This section identifies which of 9 tungsten-doped crystals has a change in volume per atom of 0.21 %, within 0.04 %. The change in volume per atom is calculated for one candidate at a time with CHGNet 0.3.0+D3(BJ) in the chgnet package. Values of distance to the site's neighbours for the candidates, obtained in earlier calculations, are collected in the table below.

```json
[
  {"candidate": "ZnS", "crystal structure": "wurtzite", "defect": "W-doped, cell of 36 atoms", "mean distance to neighbours (Å)": 2.40},
  {"candidate": "InGaZnO4", "crystal structure": "R3m", "defect": "W-doped, cell of 28 atoms", "mean distance to neighbours (Å)": 2.07},
  {"candidate": "KNbO3", "crystal structure": "Pm", "defect": "W-doped, +2.25% biaxial strain in the (001) plane, cell of 30 atoms", "mean distance to neighbours (Å)": 1.97},
  {"candidate": "Li2NbBiO6", "crystal structure": "R-3", "defect": "W-doped, cell of 40 atoms", "mean distance to neighbours (Å)": 1.96},
  {"candidate": "Mo2TeSe3", "crystal structure": "P3m1", "defect": "W-doped, cell of 24 atoms", "mean distance to neighbours (Å)": 2.54},
  {"candidate": "Mo2SeS3", "crystal structure": "Imm2", "defect": "W-doped, cell of 24 atoms", "mean distance to neighbours (Å)": 2.48},
  {"candidate": "Li2TaNbO6", "crystal structure": "R3", "defect": "W-doped, cell of 40 atoms", "mean distance to neighbours (Å)": 1.96},
  {"candidate": "ScAl2InO6", "crystal structure": "R3", "defect": "W-doped, cell of 40 atoms", "mean distance to neighbours (Å)": 2.16},
  {"candidate": "ScTaO4", "crystal structure": "I4_1md", "defect": "W-doped, cell of 36 atoms", "mean distance to neighbours (Å)": 2.01}
]
```

For tungsten-doped crystals, previous results show a larger change in volume per atom in most cases where the distance to the site's neighbours is larger. This relation directs the search.

W-doped Mo2TeSe3 is taken first and gives 0.27 %. As the result exceeds the target, the next candidate has a smaller distance to the site's neighbours. This is W-doped Mo2SeS3, at 2.48 Å, which gives 0.22 %. With its result inside the tolerance, this crystal is the one sought, and no further candidates are examined.